Which pressure gives Al2Ga2GeO8 (C2/m) the wanted band gap

The task was to set the pressure so that Al2Ga2GeO8 (C2/m) had a band gap of 3.83 eV, within 0.02 eV. Calculations with r2SCAN+D3(BJ) in VASP answered it. Before these calculations, the structures were relaxed with PBEsol. Runs were possible only at 0, 1.5, 3 and 6 GPa.

The search began at 0 GPa, which gave 3.68 eV.
The first run had used the setting at one end of the range. Its result was too low. Only settings on one side were left. The next was 1.5 GPa. It gave 3.76 eV.
We drew a straight line through the last two results. It hit the target near 2.8 GPa. We ran the closest setting, 3 GPa, and got 3.84 eV.
The target was 3.83 eV, and this result fell within the tolerance. The search ended.

Here is the full record of runs, from first to last.

```
pressure (GPa)  band gap (eV)
0                        3.68
1.5                      3.76
3                        3.84
```